### A wanted density for Bi3Se4 (R-3m), reached by changing the biaxial strain in the (0001) plane

Search over biaxial strain in the (0001) plane for Bi3Se4 (R-3m). Target density: 7.74 g/cm³ within 0.01 g/cm³. Each run is a rev-vdW-DF2 calculation in VASP 6.6.1. The available settings are -3, -2, -1 and 0 %. No others can be run.

At 0 %, the first calculation gives 7.68 g/cm³.

The value so far is too low. It is known that stretching a crystal usually lowers its density. So the next setting is −2 %. It gives 7.74 g/cm³. This is within the tolerance. The search ends here.